Tuning the electron mean free path at 300 K of Rh (fcc) by pressure

Target: an electron mean free path at 300 K of 9.53 nm for Rh (fcc), within 0.08 nm. Setting varied: pressure. Method: PBEsol in the unnamed code. The data set covers 0, 5, 10 and 15 GPa and no other settings.

First run: at 0 GPa, 8.44 nm. The first result, from an end setting, was too low. Settings on one side are all that is left. We try 10 GPa next. The result is 9.55 nm. The result is within the tolerance, so no further run is needed.